I wanted to find out which of 14 crystals that contain nickel had a band gap of 3.03 eV, within 0.20 eV. The candidates were calculated one at a time with PBE0 in VASP. The atomic positions and cell shapes came from an earlier relaxation with PBEsol. The known mean atomic mass of the candidates is listed in the next table.

| candidate | mean atomic mass (u) |
|---|---|
| LuNiP (half-Heusler) | 88.2 |
| YNiSb (half-Heusler) | 89.8 |
| NiF2 (P4_2/mnm) | 32.2 |
| HfNiGe (half-Heusler) | 103.3 |
| Ni3SO6 (R3) | 30.4 |
| Ti2Ni2SiGe (P-4m2) | 52.3 |
| TiNiSn (half-Heusler) | 75.1 |
| Ti4Ni4SiGe3 (P-43m) | 56.0 |
| NiO (P4_2/mmc) | 37.3 |
| Cs2NiF6 (Fm-3m) | 48.7 |
| ZnNi3O4 (R-3m) | 38.2 |
| TiNiGe (half-Heusler) | 59.7 |
| Hf2NiPtGe2 (P-4m2) | 126.0 |
| Ti4Ni4Si3Ge (P-43m) | 48.6 |

Since earlier results for crystals that contain nickel mostly paired a higher mean atomic mass with a smaller band gap, this was used to decide which candidate to try.

The search began with Hf2NiPtGe2. Its band gap came out as 1.33 eV. Because the result was too low, the search turned to a lower mean atomic mass. HfNiGe, with a mean atomic mass of 103.3 u, gave 1.41 eV. The value was too low. The next candidate therefore had a lower mean atomic mass: LuNiP, with 88.2 u, which gave 1.59 eV. To bring the value up, a candidate with a lower mean atomic mass was needed. The choice was TiNiGe, at 59.7 u, and its result was 1.55 eV. Contrary to the rule of thumb, the result for TiNiGe was further from the target. So the mean atomic mass was not all that counted, and I carried on with the search. Because the result was too low, the search turned to a lower mean atomic mass. NiO, with a mean atomic mass of 37.3 u, gave 3.07 eV. This was the crystal that was being looked for, so the search ended.